## Selecting from crystals that contain tellurium by effective electron mass

Among 14 crystals that contain tellurium, the aim is an effective electron mass of 0.53 mₑ within 0.03 mₑ. Candidates are calculated one after another with r2SCAN in VASP.

Known values of band gap, from earlier calculations, are collected in the table below for all candidates.

| candidate | band gap (eV) |
|---|---|
| ZnCd3HgTe4Se (C222) | 0.7 |
| MgZn2CdTe2Se2 (Cmm2) | 1.4 |
| GaCuTe2 (I-42d) | 0.7 |
| ScAlCdTe2S2 (C2) | 2.0 |
| Mg3ZnCd4Te5Se3 (Pm) | 1.4 |
| Mg5TeSeS3 (Imm2) | 2.4 |
| Ba4Ge2TeSe4S3 (Pm) | 1.9 |
| TiTeH2O6 (R-3) | 2.4 |
| MgSnTeSe (P3m1) | 0.5 |
| Mg3Zn2CdTe6 (Pm) | 1.8 |
| AlCd2AgTe4 (Amm2) | 0.6 |
| NaIn3P2Te2 (P-4m2) | 0.7 |
| Sr3Te2Se (P-6m2) | 2.3 |
| Zn4Te2SeS (Pmm2) | 1.4 |

Since earlier results for crystals that contain tellurium show a larger effective electron mass mostly where the band gap is larger, the candidates are chosen with this in mind.

First comes NaIn3P2Te2, whose effective electron mass comes out as 0.12 mₑ. Too low. Moving to a larger band gap, the next choice is MgZn2CdTe2Se2 (1.4 eV), which yields 0.14 mₑ. The next candidate, Sr3Te2Se, has a larger band gap (2.3 eV), as the last result was too low. It gives 0.52 mₑ. Since the result falls within the tolerance of the target, this crystal is the answer and the search ends.